Target: a mean nearest-neighbour distance of 2.51 Å ± 0.03 Å, sought among 12 crystals of four elements. Each candidate is a separate LDA calculation in SIESTA 5.4.2. The table below gives the known mean atomic mass for every candidate.

| candidate | structure | mean atomic mass (u) |
|---|---|---|
| Mg2Zn2Te3S | Pmm2 | 74.3 |
| B5SbAs2P2 | R3m | 38.8 |
| Al6NiCu4Ru | P2/m | 48.0 |
| TaReSe2S2 | P3m1 | 98.2 |
| Mg2SnPF3 | P4/mmm | 36.5 |
| AlSnS2F | P4/mmm | 45.8 |
| TaPb2BiO6 | Pmm2 | 90.0 |
| Ge4SnTe4S | R3m | 95.2 |
| GeSnTeS | R3m | 87.8 |
| WMo3Te7S | Pm | 116.4 |
| ReMo3Te3S5 | Pm | 84.8 |
| Hg2PbTe2Se | Imm2 | 157.1 |

For crystals of four elements, earlier results link a higher mean atomic mass to a larger mean nearest-neighbour distance in most cases, so candidates were chosen with this in mind.

Mg2SnPF3 is calculated first and gives 2.40 Å. The value is below the target, so Al6NiCu4Ru is chosen for its higher mean atomic mass of 48.0 u. Its result is 2.46 Å. As the result falls short of the target, the next candidate has a higher mean atomic mass. Mg2Zn2Te3S (74.3 u) yields 2.53 Å. This crystal is therefore the one sought, and the search ends here.